Finding the biaxial strain in the (0001) plane that brings MoSiC2 (P3m1) to a chosen Fermi velocity

We look for the biaxial strain in the (0001) plane that brings the Fermi velocity of MoSiC2 (P3m1) to 3.363 ×10⁵ m/s, within 0.020 ×10⁵ m/s, using PBEsol calculations in FLEUR MaX-R8.1. We take the structures as relaxed with PBE and do not relax them again. Each candidate setting must come from this list: 0, +0.8, +1.6 and +2.4 %.

Starting at 0 %, we get 3.669 ×10⁵ m/s. No setting lies past the first one, and that first run gives a value that is too high. The search therefore turns to the remaining side and tries +0.8 %, which produces 3.532 ×10⁵ m/s. A linear estimate from the last two results points to about +1.79 %. We run the closest setting, +1.6 %, and get 3.405 ×10⁵ m/s. The change moved the result toward the target but not all the way. A run at +2.4 % gives 3.301 ×10⁵ m/s. The target of 3.363 ×10⁵ m/s lies between the results for +1.6 % and +2.4 %, two neighbouring settings, yet neither result falls within the tolerance. The closer one is +1.6 %, with 3.405 ×10⁵ m/s. A straight line between the two results reaches the target at about +1.92 %.